Choosing the pressure that gives ScCuS2 (P3m1) a wanted band gap

The question is at which pressure the band gap of ScCuS2 (P3m1) reaches 1.729 eV, within 0.005 eV. Calculations with r2SCANh in VASP answer it. The structures used here were not relaxed with the same method. Their relaxation had been done with PBE. We can run calculations at the following settings only: 0, 1.5, 3 and 6 GPa.

The search starts at 1.5 GPa. The result is 1.752 eV.
This is too high. With one run, the right direction is unknown. The second run uses 0 GPa. Its result is 1.778 eV.
By a linear estimate, the target lies at about 2.8 GPa. We take the nearest available setting, 3 GPa. The result is 1.726 eV.
The result lies within the tolerance. The search took three runs in total.